Searching crystals of space group I-4m2 for a crystal with a wanted mean nearest-neighbour distance

Using UPET with PET-MAD-S 1.6, we calculate the mean nearest-neighbour distance of 16 crystals of space group I-4m2, one at a time, until one reaches 1.8832 Å within 0.0400 Å.

The table below gives the known mean atomic mass of every candidate.

```
candidate   mean atomic mass (u)
Sc2GeTe2S2                 68.84
CaAuPdSi2                  79.93
HfTi2TaN4                  63.90
W4CS                      129.91
GeSn3C2                    75.46
NbWO4                      56.79
AlIn2N3                    49.77
MgScTe2I                   90.27
Al3Ga5N8                   33.85
In2SnSe4                   94.89
CsAlH4                     27.32
Al5In2As7                  63.50
Ga5AsN4                    47.96
K5BaSrSb3                  78.57
Cd2PbS3                    88.03
W4BSe                     137.52
```

Among crystals of space group I-4m2, a higher mean atomic mass has mostly gone with a larger mean nearest-neighbour distance in earlier results. We use this to pick candidates. Starting with MgScTe2I, we obtain a mean nearest-neighbour distance of 2.8482 Å. To bring the value down, the search moves to a lower mean atomic mass and takes CsAlH4 (27.32 u), which gives 1.8681 Å. This crystal is the one we were looking for, and the search ends here after two runs.